**A crystal with the chosen Debye temperature among crystals that contain tantalum**

Of 14 crystals that contain tantalum, I want the one whose Debye temperature is 343.55 K, within 10.00 K. Calculations with PET-MAD-S 1.6 in UPET 0.3.1 are done for one candidate at a time.

For each candidate, the table below lists the volume per atom from earlier calculations.

| candidate | structure | volume per atom (Å³) |
|---|---|---|
| TaMo2 | Fmmm | 16.4 |
| Ta4InTe4Se4 | F-43m | 26.7 |
| HfTa2Si6 | C222 | 14.8 |
| ZrTaSi2 | R-3m | 17.9 |
| TaNb3As3P | P1 | 17.1 |
| Ta3Nb2C5 | C2/m | 11.2 |
| TaNb2CN2 | P-6m2 | 11.1 |
| Ta2NbV3N6 | P-6 | 10.5 |
| TaAl5 | P-3m1 | 16.4 |
| Ta2GeC | R-3m | 14.2 |
| TaNb2Ge6 | C222 | 16.1 |
| YTaC2 | R-3m | 13.3 |
| Ta3NbC2 | P3m1 | 13.9 |
| HfTi2TaN4 | Pmm2 | 10.2 |

Among crystals that contain tantalum, the volume per atom and the Debye temperature have mostly moved in opposite directions in earlier results: where the volume per atom is larger, the Debye temperature is usually lower. The search uses this as a guide.

Ta3NbC2 is calculated first and gives 394.78 K. Too high, so I pick TaNb2Ge6, whose volume per atom is larger at 16.1 Å³. Its result is 460.72 K. The result for TaNb2Ge6 moved away from the target, against the rule of thumb, so volume per atom is not all that matters. The search continues. Since the value is too high, a larger volume per atom is needed. ZrTaSi2 has 17.9 Å³ and gives 342.29 K. With this, the crystal that meets the target of 343.55 K is found, and the search ends.